Which of 9 crystals of space group Pmc2_1 has a maximum zone-centre phonon frequency without LO shift of 424.1 cm⁻¹, within 7.0 cm⁻¹? The maximum zone-centre phonon frequency without LO shift is calculated for one candidate at a time with SevenNet-0 in SevenNet.

The bulk modulus of each candidate is known from previous calculations:

| candidate | bulk modulus (GPa) |
|---|---|
| HfWSi2 | 190.24 |
| HfVCo2Si2 | 207.80 |
| Ir4Si3Ge | 131.45 |
| TiWSi2 | 197.31 |
| TiNi2MoSi2 | 187.72 |
| Ni3PtGe4 | 133.02 |
| YHfCoNi | 110.98 |
| Pd2SiGe | 122.89 |
| ZrWSi2 | 182.89 |

Trend from earlier results, limited to crystals of space group Pmc2_1: higher bulk modulus, mostly higher maximum zone-centre phonon frequency without LO shift. Candidates are picked accordingly. Run 1 is TiWSi2. Its maximum zone-centre phonon frequency without LO shift is 391.0 cm⁻¹. This is too low, so the next candidate has a higher bulk modulus: HfVCo2Si2, with 207.80 GPa. It gives 424.2 cm⁻¹. This is the crystal sought, and the search ends.